We look among 10 crystals that contain cobalt for one whose net spin moment per atom is 1.40 μB, to within 0.05 μB. Each candidate is calculated separately with LDA in SIESTA. Before these calculations, the structures had been relaxed with r2SCAN.

Here is the density of states near the Fermi level of each candidate, known from earlier calculations:

```
candidate           DOS within 0.2 eV of the Fermi level (states/eV per atom)
CoCu2PbSe4 (I-42m)                                                       0.70
Co6NiPt (Pmm2)                                                           0.99
Co6NiIr (P-6m2)                                                          1.08
HfCoCu2Se4 (I-42m)                                                       0.58
MnFeCo2Ni4 (Pmm2)                                                        1.10
Co6NiPt (P-6m2)                                                          0.75
HfCoIrSi2 (Cmme)                                                         0.47
Co6NiPd (Pmm2)                                                           1.02
CoCu2Sn (Heusler)                                                        0.86
NbCo6Mo (P4/mmm)                                                         1.17
```

In earlier results for crystals that contain cobalt, density of states near the Fermi level and net spin moment per atom mostly rise together: a higher density of states near the Fermi level, a larger net spin moment per atom. That tells us where to look.

Starting with HfCoCu2Se4, we get a net spin moment per atom of 0.38 μB.

Since that is too low, we pick a crystal with a higher density of states near the Fermi level, namely Co6NiPt (Pmm2) at 0.99 states/eV per atom. It gives 1.34 μB.

Linear estimate from the last two results: a density of states near the Fermi level of about 1.02 states/eV per atom. The closest remaining candidate is Co6NiPd (1.02 states/eV per atom). Result: 1.34 μB.

Too low. So next a crystal with a higher density of states near the Fermi level: MnFeCo2Ni4, whose density of states near the Fermi level is 1.10 states/eV per atom. It gives 1.37 μB.

That settles it. This crystal is the one looked for.